# Which share of S replaced by Se gives NaCu4S4 (P-3m1) the density we want

So for NaCu4S4 (P-3m1), we're looking for the share of S replaced by Se where the density comes out at 5.088 g/cm³, within 0.060 g/cm³. The runs are r2SCAN, done in GPAW. We can't pick any setting we like. We can run at 0, 25, 50, 75 and 100 %, and only there.

Start with 100 %. It comes out at 5.603 g/cm³. Too high at the extreme setting. So we can drop that end and look only the other way. 75 % is next. The result is 5.338 g/cm³. Draw a straight line through the last two runs. It hits the target at about 51 %. The nearest setting we can use is 50 %. There we get 5.077 g/cm³. This one is within the tolerance. So we are finished. It took three runs.